### Finding the share of Sn replaced by Pb that sets the maximum zone-centre vibration frequency of BaSnS2 (P2_1/c)

The question is at which share of Sn replaced by Pb the maximum zone-centre vibration frequency of BaSnS2 (P2_1/c) reaches 258.3 cm⁻¹, within 1.0 cm⁻¹. Calculations with PET-OMat-S in UPET answer it. Runs are available only at 25, 50, 75 and 100 %.

Starting at 75 %, the calculation gives 239.7 cm⁻¹.
This is below the target. A second run at 50 % is needed to see the trend. It gives 252.0 cm⁻¹.
The step went the right way. It did not reach the target, so 25 % is next. It gives 258.4 cm⁻¹.
No further runs are needed. The tolerance is met.
By interpolation, the setting for exactly 258.3 cm⁻¹ is about 25.4 %.